Setting the lattice parameter a of TiO2 (I4_1/amd) by adjusting the pressure

I search for the pressure at which the lattice parameter a of TiO2 (I4_1/amd) comes to 3.758 Å, accepting a deviation of 0.001 Å. Each run is a Buckingham calculation in LAMMPS 22 Jul 2025. I can only carry out calculations at 0, 1.5, 3 and 4.5 GPa and at no other setting.

I start at 0 GPa, which gives 3.770 Å. 3 GPa is the next setting I try, because the value is too high and pressure usually shortens the lattice parameters. It yields 3.758 Å. That is close enough to the target of 3.758 Å, and I stop.